# Finding the pressure that gives MgHgS2 (P-4m2) a target density

We want the density of MgHgS2 (P-4m2) to come to 5.481 g/cm³, give or take 0.020 g/cm³, and we look for the pressure that does this. Each run is an LDA calculation in GPAW. Keep in mind that runs are possible only at 0, 1, 2 and 4 GPa.

We begin with 2 GPa, which gives 5.337 g/cm³. The current value is too low, and since pressure raises the density, we choose 4 GPa for the next run. It yields 5.484 g/cm³. This matches the target of 5.481 g/cm³ within the tolerance, so the search stops after two runs. If we interpolate between the runs, the value of exactly 5.481 g/cm³ falls at about 3.96 GPa.